This search looks for a crystal with a longitudinal speed of sound of 8.3 km/s, within 0.1 km/s, among 11 crystals of space group Cmmm. Each candidate is calculated separately with PET-MAD-S 1.6 as implemented in UPET.

The table below gives the known mean atomic mass of every candidate.

| candidate | mean atomic mass (u) |
|---|---|
| W2MoS9 | 63 |
| NbWO4 | 57 |
| W2MoO9 | 51 |
| V4C3 | 34 |
| TaNbMo4 | 110 |
| ZrTi2NbN4 | 42 |
| W2MoSe9 | 98 |
| Ti2NbVN4 | 37 |
| Sr3PbF8 | 52 |
| Al7Ir | 48 |
| WMoSi4 | 65 |

For crystals of space group Cmmm, earlier results indicate that the longitudinal speed of sound is mostly lower where the mean atomic mass is higher. This trend is used to select the next candidate.

The search begins with W2MoS9, which gives 5.8 km/s. With the value too low, the next choice is V4C3, whose mean atomic mass of 34 u is lower. The calculation gives 8.7 km/s. A straight line through the last two results places the target at a mean atomic mass of about 38 u. Of the remaining candidates, Ti2NbVN4 comes closest, at 37 u, and gives 8.3 km/s. This lies within the tolerance, which identifies this crystal as the one sought.